Problem: which of 10 films that contain vanadium has a density of states near the Fermi level of 0.55 states/eV per atom within 0.01 states/eV per atom? The density of states near the Fermi level is calculated one candidate at a time with PBE in Quantum ESPRESSO 7.5.

For each candidate, the mean nearest-neighbour distance is available from earlier calculations. The values are these:

| candidate | crystal structure | film | mean nearest-neighbour distance (Å) |
|---|---|---|---|
| Nb2VCN2(001) | I4/mmm | 20.0 Å | 2.0887 |
| TaVN2(100) | Imm2 | 7.2 Å | 2.0563 |
| Nb3VN4(11-20) | P-6m2 | 5.8 Å | 2.0560 |
| V2B3(001) | Cmcm | 7.5 Å | 1.9245 |
| Nb2V3O10(001) | – | 7 Å, Nb at the surface | 1.8959 |
| V3Ni2Pt4(001) | – | 13 Å, Ni at the surface | 2.6106 |
| NbVN2(11-20) | P3m1 | 4.7 Å | 1.8979 |
| VMnO4(100) | Cmmm | 12.7 Å | 1.8409 |
| V2WB3(001) | – | 9 Å, W at the surface | 2.0015 |
| TaVP2(010) | Imm2 | 6.6 Å | 2.4034 |

Rule from earlier results, limited to films that contain vanadium: a larger mean nearest-neighbour distance mostly goes with a higher density of states near the Fermi level. This rule guides the choice. The first run, on Nb3VN4(11-20), yields 0.72 states/eV per atom. The result exceeds the target. The next candidate has a smaller mean nearest-neighbour distance: Nb2V3O10(001) (1.8959 Å), giving 0.50 states/eV per atom. A linear estimate gives about 1.9323 Å for the mean nearest-neighbour distance required. Among the candidates not yet calculated, V2B3(001) is closest at 1.9245 Å. Its result is 0.41 states/eV per atom. For V2B3(001) the value departs from the target against the expected trend. Factors other than the mean nearest-neighbour distance evidently contribute, and the search proceeds. Since the value lies below the target, V2WB3(001) is chosen for its larger mean nearest-neighbour distance of 2.0015 Å. It yields 0.55 states/eV per atom. This crystal is the one sought, and the search ends after four runs.